For K2Se (antifluorite), the share of Se replaced by S is sought at which the band gap comes to 2.548 eV (within 0.010 eV). The runs use r2SCAN in VASP. Runs are possible only at the following settings: 0, 25, 50, 75 and 100 %.

A first run at 100 % yields 2.756 eV.

Since the first run sat at one end of the range and came out too high, only the settings on the opposite side are left. 75 % is next and gives 2.688 eV.

The last two runs give a linear estimate of about 24 %. At 25 %, the nearest available setting, the result is 2.575 eV.

Right direction, too short a step. Going further, to 0 %, gives 2.544 eV.

This matches the target of 2.548 eV within the tolerance, so the search ends after four runs.

Exactly 2.548 eV would lie at about 3.2 %, by interpolation between runs.